Screening point defects in crystals that contain niobium by defect formation energy

Among 12 point defects in crystals that contain niobium, the target is a defect formation energy of 3.5 eV to within 0.5 eV. Calculations use SevenNet-l3i5 in SevenNet 0.13.0 and treat one candidate at a time.

Values of maximum shift of a host atom from earlier calculations are available for all candidates and are shown in the following table.

| candidate | crystal structure | defect | max. shift of a host atom (Å) |
|---|---|---|---|
| YNbO4 | P2_1 | Nb vacancy, cell of 23 atoms | 1.662 |
| Ba2LaNbO6 | I4/m | La vacancy, cell of 39 atoms | 0.604 |
| TaNbGa6 | C2/m | Ga vacancy (next to 8 Ga, 2 Nb and 2 Ta), cell of 23 atoms | 0.153 |
| Hf2TiNbN4 | Pmmm | Ti-on-Nb antisite, cell of 32 atoms | 0.090 |
| K2TaNbO6 | Pm | O vacancy (site 1 of 5), cell of 29 atoms | 0.216 |
| TaNbO5 | Pmm2 | O interstitial, cell of 29 atoms | 0.202 |
| NbWCN | Pmm2 | W vacancy, cell of 31 atoms | 0.170 |
| MgTaNbO6 | P4_2nm | O vacancy (site 2 of 3), cell of 35 atoms | 0.363 |
| NbSi3C4 | P3m1 | Si-on-Nb antisite, cell of 32 atoms | 0.251 |
| NbS2 | – | S-on-Nb antisite, sheet, cell of 36 atoms | 0.276 |
| TaNbVN3 | P3m1 | Ta-on-V antisite, cell of 24 atoms | 0.058 |
| TaNbN2 | Pm | N vacancy (site 3 of 6), cell of 23 atoms | 0.051 |

For point defects in crystals that contain niobium, earlier results indicate that the defect formation energy is mostly higher where the maximum shift of a host atom is larger. The choice of candidates follows this trend.

For the O vacancy in K2TaNbO6, the first candidate, the defect formation energy comes out at 5.1 eV.

To bring the value down, the Ta-on-V antisite in TaNbVN3 is chosen for its smaller maximum shift of a host atom of 0.058 Å. It yields -1.5 eV.

The last two results, on a straight line, place the target near a maximum shift of a host atom of 0.178 Å. We take the W vacancy in NbWCN, the closest of the rest at 0.170 Å, and obtain 2.5 eV.

Linear estimate from the last two results: a maximum shift of a host atom of about 0.198 Å. Nearest remaining candidate: the O interstitial in TaNbO5 (0.202 Å). Result: 3.4 eV.

This is the crystal the search was looking for.